# Screening crystals of space group Cm by Debye temperature

Among 12 crystals of space group Cm, the aim was to find one whose Debye temperature is 859.3 K, give or take 10.0 K. Each candidate was calculated in turn with PET-OMat-S, using UPET. We already have the mean atomic mass for all of them, as listed here.

| candidate | mean atomic mass (u) |
|---|---|
| Si7Sn3C2 | 48 |
| AlB3PN3 | 17 |
| ZnInAgTe3 | 112 |
| AlGa5As2N4 | 48 |
| TiTa3Nb2C3 | 90 |
| Si5Ge8Sn3 | 67 |
| MgZn3Se4 | 67 |
| NbBiSe4 | 103 |
| In2B3Sb3As2 | 78 |
| GaAgHg2SeS3 | 94 |
| CoNi7SiGe7 | 63 |
| Au3SiSn3 | 139 |

For crystals of space group Cm, previous results suggest that where the mean atomic mass is higher, the Debye temperature is mostly lower. I let that guide the search.

1. First up was AlGa5As2N4, at 444.1 K.
2. That is too low, so the next candidate had a lower mean atomic mass: AlB3PN3, at 17 u. It gave 854.2 K.

So this is the crystal in question, and the search ended after two runs.